# Dependence of the density of Sc3Si2N3O4 (I-4m2) on the pressure

For Sc3Si2N3O4 (I-4m2), the pressure is varied until the calculated density equals 4.49 g/cm³ within 0.01 g/cm³. All runs use PBEsol in VASP. Calculations are available only at the settings 0, 2.5, 5, 7.5 and 10 GPa.

Starting at 2.5 GPa, the calculation produces 4.41 g/cm³. It is established that pressure raises the density. Since the value so far is too low, the search moved to 5 GPa, where the calculation gave 4.45 g/cm³. The last two results, joined by a straight line, point to about 7.5 GPa. Since the nearest available setting is 7.5 GPa, the next run is made there. It gives 4.49 g/cm³. The result falls within the tolerance, which ends the search after three runs.

Each run mentioned above appears in the table below, listed in the order of its calculation.

| pressure (GPa) | density (g/cm³) |
|---|---|
| 2.5 | 4.41 |
| 5 | 4.45 |
| 7.5 | 4.49 |